**Searching crystals that contain aluminium for a given shear modulus**

Which of 9 crystals that contain aluminium has a shear modulus of 46 GPa, within 3 GPa? This is answered by calculating the shear modulus of one candidate at a time, with PBE in VASP.

Earlier calculations give the volume per atom for every candidate, as shown in the following table.

```
candidate     structure  volume per atom (Å³)
AlCuAsBr     I2_12_12_1                25.805
NbAlW2          Heusler                16.253
Al2Ga2SbAs3         R3m                25.265
Al2Ga3InP6         P3m1                21.733
Cs2Al2S3O          R-3m                28.649
Al2RhIr          P4/mmm                13.617
Sc2AlN3            C2/m                10.597
AlPd          CsCl type                14.558
InAlSb2             R3m                33.218
```

Within crystals that contain aluminium, previous results show an opposite trend between the two properties: as the volume per atom increases, the shear modulus mostly decreases. The next candidate is chosen with this in mind.

The search begins with AlCuAsBr, which gives 13 GPa. That is below the target. The next candidate therefore has a smaller volume per atom: Al2Ga3InP6, at 21.733 Å³, which gives 45 GPa. The search stops here, since this crystal is the one that was looked for.